Goal: a density of 4.81 g/cm³ for LiNbO3 (R-3c), within 0.01 g/cm³, by choice of pressure. The runs are done with PBEsol in VASP. Only the settings 0, 3, 6 and 9 GPa are available for runs.

A first run at 0 GPa returns 4.64 g/cm³. So far the result is too low. We know that pressure raises the density. This points to 3 GPa as the next setting, which gives 4.73 g/cm³.

A straight line through the last two points hits the target at about 5.7 GPa. At 6 GPa, the closest available, we obtain 4.81 g/cm³. The deviation from the target of 4.81 g/cm³ is within the tolerance, so no further runs are needed.